The lattice parameter c of Lu4Ti3O12 (R-3) as a function of pressure

For Lu4Ti3O12 (R-3), we seek the pressure giving a lattice parameter c of 24.9529 Å, with a tolerance of 0.0800 Å, from rev-vdW-DF2 calculations carried out in CP2K. Calculations are available only at 0, 4, 8 and 16 GPa.

A first run at 16 GPa returns 23.8484 Å.
It is known that pressure usually shortens the lattice parameters. As the result was too low, the search moved to 4 GPa and obtained 24.7800 Å.
A straight line through the two most recent points meets the target near 1.8 GPa. The run at 0 GPa, the nearest possible setting, yields 25.2037 Å.
Although 24.9529 Å falls between the results for the adjacent settings 0 GPa and 4 GPa, neither lies within the tolerance. The closest result is 24.7800 Å, from 4 GPa. A linear estimate between the two places the target at about 2.4 GPa.

For reference, the table gives all runs in the sequence in which they were performed.

| pressure (GPa) | c (Å) |
|---|---|
| 16 | 23.8484 |
| 4 | 24.7800 |
| 0 | 25.2037 |